MgZnO2 (Pmma): finding the biaxial strain in the (100) plane for a given band gap

Problem: at which biaxial strain in the (100) plane does the band gap of MgZnO2 (Pmma) reach 1.452 eV, to within 0.020 eV? This is answered by calculations with PBE+D3(BJ) in VASP 6.6.1. Restrict the search to -2, -1, 0, +1 and +2 %, since these are the only settings at which runs can be carried out.

The first run, at +2 %, gives 1.401 eV.

Since the first run was already at an end of the range and came out too low, all remaining settings lie on one side. 0 % is next and gives 1.547 eV.

A linear estimate from the last two runs puts the target near +1.3 %. We take the closest setting, +1 %, and obtain 1.466 eV.

This falls within the tolerance, which ends the search.